We searched 12 films that contain iron for one with a density of states near the Fermi level of 0.520 states/eV per atom, within 0.030 states/eV per atom, calculating the density of states near the Fermi level of each candidate in turn with PBE in GPAW 26.7.0. For each candidate, the mean nearest-neighbour distance was available from previous calculations. These values are listed here.

```
candidate     crystal structure                     film  mean nearest-neighbour distance (Å)
Fe2MoB4(001)               Immm                   18.9 Å                                 1.95
Fe2Co5(001)                   –  12 Å, Fe at the surface                                 2.48
Fe2CoCu(110)               Pmmm                    6.2 Å                                 2.49
CrFeBP(100)              Pmn2_1                    5.1 Å                                 2.12
FeRu4(10-10)                  –  12 Å, Fe at the surface                                 2.61
Fe2Au(111)                    –   7 Å, Fe at the surface                                 2.76
Fe5Co2(001)                   –  10 Å, Co at the surface                                 2.42
KFe2As2(101)             I4/mmm                    7.2 Å                                 2.53
MnFeO2(001)            I4_1/amd                    6.7 Å                                 2.15
AlFe(110)             CsCl type                    6.1 Å                                 2.49
Mn2FeGe(100)               Ama2                    4.2 Å                                 2.50
FeB(001)                   Pnma                    4.0 Å                                 1.87
```

The choice of the next candidate followed earlier results for films that contain iron, in which a larger mean nearest-neighbour distance was mostly accompanied by a higher density of states near the Fermi level.

The search began with CrFeBP(100). Its density of states near the Fermi level was calculated as 0.566 states/eV per atom. Since the value was too high, the next candidate had a smaller mean nearest-neighbour distance. This was Fe2MoB4(001), with a mean nearest-neighbour distance of 1.95 Å, and it gave 0.505 states/eV per atom. This time the target was met: Fe2MoB4(001) gave 0.505 states/eV per atom, after two runs in total.